We look for the biaxial strain in the (110) plane that brings the minimum direct gap of ZnSiAs2 (I-42d) to 1.10 eV, with a tolerance of 0.03 eV, using r2SCAN calculations in VASP 6.6.1. Calculations are possible at -3.6, -2.4, -1.2 and 0 %, but not at any setting in between.

Starting at −1.2 %, we obtain 1.29 eV. This is too high. With only one run it is not clear which way to go, so a second run is made at −2.4 %. It gives 1.10 eV. This result is close enough to the target, so no further runs are needed.